# Which of the point defects in crystals that contain oxygen has the defect formation energy we are after

To find which of 11 point defects in crystals that contain oxygen reaches a defect formation energy of 2.8 eV (within 0.5 eV), I calculated candidates one after the other using PET-OMat-S+D3(BJ) in UPET.

For each candidate, the outward shift of the neighbours is known from previous calculations:

| candidate | crystal structure | defect | mean outward shift of neighbours (Å) |
|---|---|---|---|
| TiSiO4 | Cmmm | Ti-on-Si antisite, −2% biaxial strain in the (001) plane, cell of 24 atoms | 0.12 |
| Mg3Zn3Se5O | R3 | Zn vacancy (site 1 of 3), cell of 23 atoms | −0.17 |
| AlGaO3 | R32 | Al vacancy, cell of 39 atoms | 0.17 |
| SrTiO3 | I4/mcm | Sr vacancy, cell of 29 atoms | 0.04 |
| BiBrO | P4/nmm | Br vacancy, cell of 23 atoms | −0.01 |
| LaIO | P4/nmm | La vacancy, cell of 23 atoms | 0.26 |
| LuTaO4 | P2/c | Lu vacancy, cell of 23 atoms | 0.25 |
| CaHfO2F2 | R3m | Hf vacancy, cell of 23 atoms | 0.15 |
| MgZn3O4 | P-43m | Zn vacancy, cell of 31 atoms | 0.19 |
| RbNbO3 | P4mm | Rb vacancy, cell of 29 atoms | 0.06 |
| SnO2 | P4_2/mnm | Sn vacancy, cell of 23 atoms | 0.06 |

For point defects in crystals that contain oxygen, previous results suggest that the outward shift of the neighbours and the defect formation energy mostly rise together. Candidates with a larger outward shift of the neighbours should therefore have a higher defect formation energy, and I chose on that basis.

I started with the Lu vacancy in LuTaO4, which gave 14.2 eV. To bring the value down, I chose the Sr vacancy in SrTiO3, with a smaller outward shift of the neighbours of 0.04 Å, and it gave 9.1 eV. That is too high, so the next candidate needed a smaller outward shift of the neighbours: the Zn vacancy in Mg3Zn3Se5O, with −0.17 Å. It gave 3.2 eV. This one fits, and the search ended after three runs.